Which biaxial strain in the (001) plane brings the strain normal to the plane of NbNi3 (I4/mmm) to −1.625 %, within 0.200 %? The answer is sought with r2SCAN in VASP. Calculations are available only at the following settings: -1.5, -0.75, +0.75 and +1.5 %.

Starting at +0.75 %, the run gives −0.800 %. So far the result is too high. It is known that a crystal that is stretched in a plane usually gets thinner across it. The search therefore continues with +1.5 % and obtains −1.615 %. The result is close enough to the target of −1.625 %, and the search stops here.